**Crystals that contain germanium screened by band gap**

Calculations with PBEsol in VASP 6.6.1 were made for one candidate after another, to find among 13 crystals that contain germanium one with a band gap of 0.791 eV within 0.100 eV. Earlier calculations had already given the volume per atom of every candidate. These values were as follows.

```
candidate           volume per atom (Å³)
CoPt3Si2Ge2 (P4mm)                  14.2
ScTaGe2Te2 (P4mm)                   20.2
Hf5GeN8 (F-43m)                     12.5
SiGeSn (Pmm2)                       25.4
TiGeO4 (I-4m2)                      11.1
Au2Ge (P6_3/mmc)                    17.6
Si3Ge2SnN8 (C2/m)                    9.6
NiRu3Si3Ge (Pm)                     13.3
CoPdGe (P4/nmm)                     13.2
Sc4GeO8 (C2/m)                      11.9
SiGe4 (R-3m)                        22.2
Ca2SiGeN4 (I-4)                     12.5
GeSn3O8 (C2/m)                      11.5
```

Earlier results for crystals that contain germanium had shown that those with a larger volume per atom mostly had a smaller band gap. This guided the choice of candidates.

1. Calculation began with NiRu3Si3Ge, whose band gap came out at 0.000 eV.
2. A result that low called for a smaller volume per atom. The next candidate, Si3Ge2SnN8, with a volume per atom of 9.6 Å³, gave 1.229 eV.
3. A linear estimate through the last two results suggested a volume per atom near 10.9 Å³. The nearest remaining candidate, TiGeO4 at 11.1 Å³, yielded 2.485 eV.
4. TiGeO4 did not follow the expected trend. Its result lay further from the target, showing that more than the volume per atom mattered, and the search continued from there. A result that high called for a larger volume per atom. The next candidate, CoPdGe, with a volume per atom of 13.2 Å³, gave 0.000 eV.
5. Since the value was below the target, the search moved to a smaller volume per atom with GeSn3O8, at 11.5 Å³, which gave 0.877 eV.

The target was met by GeSn3O8, at 0.877 eV, after five runs.